Sought: the biaxial strain in the (001) plane that gives W2Mo2Se7S (Pm) a mean nearest-neighbour distance of 2.506 Å, within 0.002 Å. All runs were made with PET-OMat-S+D3(BJ) in UPET. No settings other than 0, +1.5, +3 and +4.5 % were considered in the calculations.

The first run, at 0 %, gives 2.497 Å.

The next run used +1.5 %, which gave 2.507 Å. This setting was chosen on the side indicated by physics, since stretching a crystal usually moves its atoms apart and the preceding value was too low. The deviation from the target is within the tolerance. The search was therefore closed.